We searched for the pressure at which the density of HfTi2VSi4 (Pmm2) equals 6.370 g/cm³ to within 0.040 g/cm³. All runs used PBEsol as implemented in Quantum ESPRESSO. Calculations are available only at 0, 2, 4 and 8 GPa.

A first calculation at 8 GPa yielded 6.494 g/cm³. So far the result is too high. It is known that pressure raises the density. The search therefore moves to 4 GPa. There the value is 6.299 g/cm³. The search ends without a suitable setting. The neighbouring settings 4 GPa and 8 GPa bracket the target of 6.370 g/cm³. Both results lie outside the tolerance. The nearer result is 6.299 g/cm³, obtained at 4 GPa. Linear interpolation places the target at about 5.5 GPa.